## Searching crystals of space group P-4m2 for a target elastic constant C12

The task: find one of 13 crystals of space group P-4m2 whose elastic constant C12 is 36 GPa, within 1 GPa. We calculate candidates one by one with PET-OMAD-S in UPET 0.3.1.

We already know the mean nearest-neighbour distance of every candidate from earlier calculations. Here they are.

| candidate | mean nearest-neighbour distance (Å) |
|---|---|
| In6SbAs2P3 | 2.5963 |
| Ga3InSb4 | 2.6733 |
| Ga3InTl2P6 | 2.4282 |
| SiGe3 | 2.4159 |
| Si5Ge6Sn | 2.4228 |
| Hg4Se3S | 2.6159 |
| SiSn3 | 2.6721 |
| LuMgAlC2 | 2.2213 |
| SiPb2C | 2.4271 |
| Al3InP4 | 2.3932 |
| InB3P4 | 2.0500 |
| AlGa2InAs4 | 2.4832 |
| InAlSb2 | 2.7129 |

The choice follows a trend from earlier results for crystals of space group P-4m2: a larger mean nearest-neighbour distance mostly comes with a lower elastic constant C12.

SiGe3 goes first. It gives 27 GPa.

Too low. Al3InP4 has a smaller mean nearest-neighbour distance, 2.3932 Å. Its result is 36 GPa.

This crystal meets the target. No further calculation is needed.